Locating a wanted density among crystals that contain arsenic

One candidate at a time, calculations with PBEsol+D3 in SIESTA determine the density until one of 9 crystals that contain arsenic gives 5.268 g/cm³ within 0.080 g/cm³. The table below gives the known mean atomic mass for all candidates.

```
candidate           mean atomic mass (u)
InAs (wurtzite)                    94.87
GaAs (wurtzite)                    72.32
GaInAs2 (P-4m2)                    83.60
Al6SbAs3P2 (Cm)                    47.53
AlAs (wurtzite)                    50.95
Al6SbAs3N2 (P3m1)                  44.70
BaLi2MgAs2O8 (P-3)                 32.38
In2SbAs (P3m1)                    106.58
GaIn2As3 (I-4m2)                   87.35
```

The search relies on a trend from earlier results for crystals that contain arsenic: where the mean atomic mass is higher, the density is mostly higher as well.

The search starts with AlAs, whose density comes out at 3.688 g/cm³. Too low. A candidate with a higher mean atomic mass follows, namely InAs at 94.87 u, and yields 5.590 g/cm³. A straight line through the last two results reaches the target at a mean atomic mass near 87.43 u. Nearest among those left is GaIn2As3 (87.35 u), with a result of 5.497 g/cm³. A linear estimate from the last two results places the target near a mean atomic mass of 68.83 u. The closest candidate left is GaAs, at 72.32 u, which yields 5.268 g/cm³. This matches the target of 5.268 g/cm³, and the search ends after four runs.